# A crystal with a set elastic constant C11 among crystals that contain indium

Which of 11 crystals that contain indium has an elastic constant C11 of 237 GPa, within 6 GPa? Elastic constant C11 is calculated one candidate at a time with PET-OMAD-S in UPET. The table gives the mean nearest-neighbour distance of each candidate, taken from earlier calculations.

| candidate | structure | mean nearest-neighbour distance (Å) |
|---|---|---|
| In3B4Sb4As3 | R3m | 2.3175 |
| YGa3In2N6 | P3m1 | 2.0065 |
| GaInS2 | P4/mmm | 2.7051 |
| RbInSe2 | R-3m | 2.9350 |
| GaIn2Sb2P | I-4m2 | 2.6169 |
| GaInN2 | P3m1 | 1.9961 |
| GaIn5P6 | P31m | 2.4663 |
| In4SbP3 | I-42m | 2.5799 |
| LuYIn6 | P4/mmm | 3.1985 |
| GaIn4As3N8 | P3m1 | 2.0492 |
| YInPd2 | Heusler | 2.8959 |

The choice is guided by earlier results for crystals that contain indium: where the mean nearest-neighbour distance is larger, the elastic constant C11 is mostly lower. Run 1 is YGa3In2N6, with elastic constant C11 at 219 GPa. That is too low, so the next candidate has a smaller mean nearest-neighbour distance: GaInN2, with 1.9961 Å. It gives 240 GPa. That meets the target. The search ends with this crystal after two runs.